# Finding the biaxial strain in the (110) plane that sets the minimum direct gap of GaAlN2 (P-4m2)

Which biaxial strain in the (110) plane brings the minimum direct gap of GaAlN2 (P-4m2) to 2.61 eV? We accept results within 0.02 eV. Each run is done with PySCF 2.15.1 at the PBEsol+D3 level. Before these calculations, all structures had been relaxed with PBEsol. Only the settings -1.5, 0, +1.5 and +3 % are available for runs.

Run 1 is at 0 % and gives 2.79 eV.

The result lies above the target. A second run at -1.5 % should show the direction. It gives 2.85 eV.

The last step went the wrong way. The next run is on the other side, at +3 %. It gives 2.43 eV.

From a linear estimate, the target lies at about +1.1 %. We pick +1.5 %, the nearest available setting, and get 2.61 eV.

The result falls within the tolerance. The search is done, with four runs in total.